## Which of the crystals that contain copper has the wanted mean nearest-neighbour distance

Search over 11 crystals that contain copper for a mean nearest-neighbour distance of 1.8942 Å, within 0.0300 Å. Method: LDA. Program: VASP 6.6.1. One candidate per run. The table lists the mean atomic mass of all candidates, known beforehand.

| candidate | mean atomic mass (u) |
|---|---|
| CuS (P6_3mc) | 47.8 |
| CuPb2H6 (I4/mmm) | 53.8 |
| Cu5Pd4Sn3 (P3m1) | 91.6 |
| Ta3Co2Cu (P4/mmm) | 120.7 |
| Al8Cu3Ru (C222) | 42.3 |
| CdCuW2O8 (P2) | 56.0 |
| Cu2W (P6/mmm) | 103.6 |
| CuO (zinc blende) | 39.8 |
| La2Co3Cu3 (Pmmm) | 80.7 |
| AlCuAg (half-Heusler) | 66.1 |
| VCu2BrN2 (P-6m2) | 47.7 |

In earlier data on crystals that contain copper, candidates whose mean atomic mass is higher mostly also have a mean nearest-neighbour distance that is larger. The next pick relies on this. Cu5Pd4Sn3 is calculated first. It gives 2.6246 Å. Too high. Next is a crystal with a lower mean atomic mass, CuO at 39.8 u. Result: 1.9062 Å. This crystal meets the target. Done.